The search covers 12 crystals of space group P4/mmm. The goal is a density of states near the Fermi level of 0.45 states/eV per atom, within 0.01 states/eV per atom. Each candidate is calculated in turn with rMS-RPBEl in VASP. The candidates and their mean nearest-neighbour distances from earlier calculations are listed in the table.

\begin{tabular}{lr}
\hline
candidate & mean nearest-neighbour distance (Å) \\
\hline
TiAlAg2 & 2.7636 \\
Al4Ni3Ru & 2.5105 \\
TaPt & 2.7919 \\
SrCuO2 & 2.1464 \\
TiAlCu2 & 2.5809 \\
In4NiPd & 2.7030 \\
CaCuO2 & 2.0897 \\
In4NiAg & 2.7151 \\
In4NiCu & 2.6848 \\
ZrNbN2 & 2.2494 \\
TaRuPb2O6 & 2.1372 \\
TaMo2 & 2.7505 \\
\hline
\end{tabular}

The candidates are crystals of space group P4/mmm. In earlier results for such crystals, a larger mean nearest-neighbour distance mostly went with a higher density of states near the Fermi level. This rule guides the search.

TiAlCu2 goes first and gives 0.48 states/eV per atom.

Since this exceeds the target, the search moves to a smaller mean nearest-neighbour distance. ZrNbN2 has 2.2494 Å and gives 0.44 states/eV per atom.

The target is met by ZrNbN2, with 0.44 states/eV per atom, after two runs.